The Young's modulus of crystals that contain oxygen and the selection of a candidate

The question was which of 13 crystals that contain oxygen had a Young's modulus of 60 GPa, within 7 GPa. The Young's modulus was calculated with SevenNet-0 in SevenNet 0.13.0, one candidate at a time. Earlier calculations had already given the formation energy for every candidate. These values are collected below.

| candidate | structure | formation energy (eV/atom) |
|---|---|---|
| La2Cu2PbO6 | I4/mmm | −1.9451 |
| Al2SnO5 | Cmcm | −2.4681 |
| ThZr2O6 | P-31m | −3.4684 |
| Cs2Ga2SO3 | R-3m | −1.5636 |
| Ti2AlO5 | Cmcm | −3.0173 |
| ScTaO4 | P2_1/c | −3.2286 |
| Sr3ZrRuO7 | I4mm | −2.5487 |
| Cu5HgSbO6 | P-31c | −0.6361 |
| BaNb2PbO6 | P4/mmm | −2.3852 |
| Zn2In2O5 | P6_3/mmc | −1.4772 |
| BaSrGe2O6 | P4/mmm | −2.1685 |
| SiGeSn2O8 | Pm | −1.8308 |
| Zn2CuO3 | Cm | −1.0988 |

Among crystals that contain oxygen, a higher formation energy had mostly gone with a lower Young's modulus in earlier results. The choice of candidates followed this trend.

Starting with Ti2AlO5, the calculation gave 160 GPa.

Since the result was too high, the search moved to Cs2Ga2SO3, a crystal with a higher formation energy of −1.5636 eV/atom. Its value was 58 GPa.

The crystal examined last was accordingly the one being looked for.